Goal: one of 8 crystals of space group C2 that contain sulfur with a bulk modulus of 28.8 GPa, within 0.4 GPa. Candidates are calculated singly with PBE+D3(BJ) in the unnamed plane-wave code.

The mean nearest-neighbour distance of each candidate is known from earlier calculations and is listed below.

```
candidate   mean nearest-neighbour distance (Å)
SeS2                                       2.14
Li3AlGa2S6                                 2.33
Se2S                                       2.27
Li3Al2GaS6                                 2.32
SeS5                                       2.11
As4S3O3                                    1.97
Sb4S3O3                                    2.18
P4S3O3                                     1.81
```

I choose the next candidate using a trend seen earlier for crystals of space group C2 that contain sulfur: where the mean nearest-neighbour distance is larger, the bulk modulus is mostly higher as well.

The first candidate is P4S3O3, with a bulk modulus of 21.0 GPa. The result is below the target. Next is SeS5, with a larger mean nearest-neighbour distance of 2.11 Å, which gives 16.8 GPa. The result for SeS5 moved away from the target, against the rule of thumb, so the mean nearest-neighbour distance is not all that counts. I continue the search. To raise the value, a crystal with a larger mean nearest-neighbour distance is needed. Li3AlGa2S6, with 2.33 Å, gives 28.4 GPa. With this crystal the search is complete after three runs.